Which strain along [100] under uniaxial stress brings the density of NaBiS2 (I4_1/amd) to 5.388 g/cm³, within 0.007 g/cm³? Calculations with LDA, carried out in CP2K, settle this. Runs are possible at -1.2, 0, +1.2 and +2.4 % and at no other setting.

At 0 %, the calculation yields 5.485 g/cm³.

At this stage the value is too high. Because stretching a crystal usually lowers its density, the search moves to +2.4 %. The result is 5.391 g/cm³. This meets the target of 5.388 g/cm³ within the tolerance. The search stops after two runs.